The question is which of 13 crystals that contain lithium has a band gap of 5.822 eV, within 0.300 eV. The band gap is calculated for one candidate at a time with HSE06 in VASP 6.6.1. Geometries were taken from a previous relaxation with r2SCAN. For each candidate, the mean atomic mass is already available:

```
candidate,mean atomic mass (u)
Li2GePbS4 (P-42_1m),52.74
LiInC (half-Heusler),44.59
LiBO2 (P2_1/c),12.44
KLiNb2O6 (R3m),32.78
LiAu2F4 (spinel),68.12
NaLi2Lu3Rh3Sb3 (Imm2),102.98
Li3VO4 (I-42m),16.97
LiInS2 (R-3m),46.47
Li2IBr (P4/mmm),55.17
Rb2LiLuCl6 (R-3m),56.55
Li4SiGeS6 (P1),26.74
NaLi2LaBi2 (P-3m1),98.96
Li2GaRh (F-43m),46.63
```

Previous results on crystals that contain lithium were used as a guide. For these, a higher mean atomic mass has mostly been accompanied by a smaller band gap.

KLiNb2O6 was calculated first and gives 3.977 eV.

To bring the result up, LiBO2 was tried, having a lower mean atomic mass of 12.44 u. It gives 7.559 eV.

The linear estimate based on the last two points gives a mean atomic mass of about 22.30 u. Among the candidates not yet calculated, Li4SiGeS6 is closest at 26.74 u. It gives 3.791 eV.

A linear estimate from the last two results places the target near a mean atomic mass of 19.03 u. The closest remaining candidate is Li3VO4, at 16.97 u, which gives 5.696 eV.

The result lies within tolerance, so this is the crystal being searched for.